Selecting from films that contain gallium by electron affinity

Target electron affinity 3.95 eV, tolerance 0.05 eV, among 11 films that contain gallium. Calculations one candidate at a time, r2SCAN in VASP.

Candidates and their band gap from prior calculations:

\begin{tabular}{lrrr}
\hline
candidate & crystal structure & film & band gap (eV) \\
\hline
GaIn4Sb3As2(010) & Cm & 6.7 Å & 0.487 \\
Ga3InAs2P2(010) & Cm & 6.0 Å & 0.674 \\
AlGa4As5(11-20) & R3m & 4.0 Å & 1.976 \\
Ga4CdSb4S(11-20) & R3m & 8.6 Å & 1.111 \\
Al2GaIn2As5(11-20) & R3m & 6.2 Å & 0.714 \\
AlGa4P5(100) & Imm2 & 7.8 Å & 1.590 \\
Ga2AsP(11-20) & R3m & 9.8 Å & 1.143 \\
Al2GaInSbAs3(010) & Cm & 8.3 Å & 1.341 \\
Al2GaN3(11-20) & P-3m1 & 7.3 Å & 0.531 \\
Al3GaBiAs3(11-20) & R3m & 4.1 Å & 1.942 \\
Ga3As2P(010) & Imm2 & 5.9 Å & 0.625 \\
\hline
\end{tabular}

Among films that contain gallium, those with a larger band gap have mostly had a smaller electron affinity in earlier results. The choice follows this trend. For Al3GaBiAs3(11-20), calculated first, the result is 3.55 eV. Since the value is below the target, Al2GaInSbAs3(010) follows, with its smaller band gap of 1.341 eV. It gives 3.95 eV. That matches the target within tolerance. The search ends with this crystal.